Using VASP with PBE, we vary the strain along [010] under uniaxial stress for Zn8SeS7 (Pm) until its volume per atom comes to 20.73 Å³, within 0.02 Å³. Calculations can be done at -1.5, 0, +1.5 and +3 % only, which sets the resolution of the answer.

We start at 0 % and obtain 20.61 Å³. The current result is too low, and stretching a crystal usually gives it more volume. The search accordingly continues with +3 % and obtains 20.87 Å³. A straight line through the last two runs reaches the target at about +1.4 %. The nearest available setting is +1.5 %, which gives 20.74 Å³. This is within the tolerance, so the search stops here.